## Which of the crystals of three elements has the wanted minimum direct gap

One of 9 crystals of three elements is to be found whose minimum direct gap is 1.035 eV, to within 0.200 eV. SCAN calculations in VASP treat one candidate at a time. Relaxation of the structures was done first, with PBEsol. For all candidates, the mean atomic mass is already available:

| candidate | structure | mean atomic mass (u) |
|---|---|---|
| WSnO5 | Pm | 54.65 |
| CdPbS2 | R-3m | 95.93 |
| ZnSnO3 | R3c | 46.42 |
| Cd4Te3Se | R3m | 113.93 |
| HfSiO4 | F-43m | 45.10 |
| Mg2SiO4 | P-3m1 | 20.10 |
| Ag4BrCl3 | P4/mmm | 77.22 |
| NbGaO4 | P2_1/c | 37.77 |
| HfSi2N4 | Cc | 41.53 |

For crystals of three elements, a higher mean atomic mass has mostly gone with a smaller minimum direct gap in earlier results, and the choice follows this.

For Ag4BrCl3, the first candidate, the minimum direct gap is 0.790 eV.

To raise the result, the next crystal has a lower mean atomic mass: WSnO5, 54.65 u, giving 1.157 eV.

This crystal meets the target 1.035 eV, and the search ends.